The task is to identify which of 12 crystals of three elements has a maximum zone-centre phonon frequency without LO shift within 20.0 cm⁻¹ of 461.3 cm⁻¹, calculating the maximum zone-centre phonon frequency without LO shift with PET-OMAD-S in UPET for one candidate at a time. The following table gives the known mean atomic mass of every candidate.

```
candidate,mean atomic mass (u)
TaGaC2 (P3m1),68.67
Y2Sc3N5 (C2/m),38.27
Zr2HfC3 (I4/mmm),66.16
Y2AuP3 (P-6m2),77.95
TaMoN2 (P-6m2),76.23
Si4GeSn (Imm2),50.61
TaSi2C3 (I-4m2),45.53
Si5Ge3Sn2 (R3m),59.57
KNbSe2 (P6_3/mmc),72.49
MgScAg2 (Heusler),71.25
InBi2N3 (I4/mmm),95.80
Ag3Hg3Sn2 (Pmm2),145.35
```

Among crystals of three elements, a higher mean atomic mass has mostly gone with a lower maximum zone-centre phonon frequency without LO shift in earlier results, and the search uses this as a guide. The first candidate is Y2Sc3N5, with a maximum zone-centre phonon frequency without LO shift of 609.9 cm⁻¹. That is too high, so a crystal with a higher mean atomic mass comes next: Si4GeSn, with a mean atomic mass of 50.61 u. It gives 456.6 cm⁻¹. This is the crystal the search was looking for.